The uniaxial stress of CuAg2Sn (Pm) should come to 0.520 GPa, within 0.100 GPa. The strain along [010] under uniaxial stress that achieves this is sought with PET-MAD-S 1.6 in UPET. At -1.6, -0.8, +0.8 and +1.6 % a run is possible, and at no other setting.

The first run, at -1.6 %, gives -1.280 GPa.

So far the result is too low, and more stretching needs more tensile stress. That points to +0.8 %, which gives 0.475 GPa.

Here the search ends, since the result is within the tolerance.